**Which of the crystals of four elements has the wanted effective electron mass?**

We search 16 crystals of four elements for a crystal whose effective electron mass is 0.224 mₑ to within 0.010 mₑ. Each candidate is calculated separately with HSE06, using VASP 6.6.1.

For each candidate, the band gap is available from earlier calculations:

| candidate | band gap (eV) |
|---|---|
| MgSnAsP (I2_12_12_1) | 1.7 |
| AlGaAu2S4 (I-4) | 1.5 |
| LiGaSeS (I2_12_12_1) | 3.7 |
| Al2Ga2Sb3P (Cmm2) | 0.8 |
| Ga4SeC2S (I-4) | 2.2 |
| LaLuAl2O6 (P4/mmm) | 4.7 |
| SiSnPb2O8 (Immm) | 1.7 |
| KLiMgTe2 (I-4m2) | 3.0 |
| Al2Ga4As3P3 (P3m1) | 1.8 |
| AlCd2CuTe4 (I-42m) | 1.8 |
| Na2AlBSe4 (I-4) | 3.7 |
| MgSnBiP (I2_12_12_1) | 0.5 |
| Mg2AlAgSe4 (I-42m) | 2.9 |
| Sn4TeSeS6 (R3m) | 1.1 |
| Ti2SiGeO8 (I-4m2) | 4.4 |
| Mg2GaAgS4 (I-42m) | 3.3 |

Earlier results for crystals of four elements show that those with a larger band gap mostly have a larger effective electron mass, and we use this to guide the choice.

First, MgSnAsP is calculated, with a result of 0.125 mₑ.

Since the result is below the target, the next candidate should have a larger band gap. We choose Al2Ga4As3P3 (1.8 eV), which gives 0.198 mₑ.

The result lies below the target, so we pick Mg2AlAgSe4, whose band gap of 2.9 eV is larger. Its result is 0.188 mₑ.

Mg2AlAgSe4 does not follow the rule of thumb, since its result lies further from the target. So the band gap is not all that counts, and the search continues. Because the last result is too low, the next choice is KLiMgTe2, a crystal with a larger band gap (3.0 eV). It gives 0.221 mₑ.

With this result inside the tolerance, the search stops here, after four runs.